## Determination of the pressure at which Y2SeO2 (I4/mmm) attains a specified band gap

The pressure at which the band gap of Y2SeO2 (I4/mmm) reaches 2.15 eV, within 0.01 eV, is sought. It is determined by calculations with PBEsol in ABINIT 10.8.3. Calculations are available only at the settings 0, 1.5, 3 and 6 GPa.

The initial run is carried out at 0 GPa and gives 2.12 eV. At the outermost setting used in the first run, the value came out too low, which leaves only the settings on one side. Of these, 1.5 GPa is taken next and gives 2.15 eV. With this result inside the tolerance, the search is complete after two runs.